Finding the pressure that gives Co3Pt (Cu3Au type) a chosen volume per atom

This section searches for the pressure that gives Co3Pt (Cu3Au type) a volume per atom of 11.08 Å³, within 0.05 Å³, using EAM in LAMMPS. In this workflow the setting can take the values 0, 5, 10, 15 and 20 GPa and nothing in between.

We start at 5 GPa and obtain 11.57 Å³. So far the result is too high, and pressure lowers the volume per atom. The search therefore moves to 15 GPa, on the side that corrects this, and obtains 11.09 Å³. Since this is close enough to 11.08 Å³, within the tolerance, no further runs are needed. The search took two runs in total.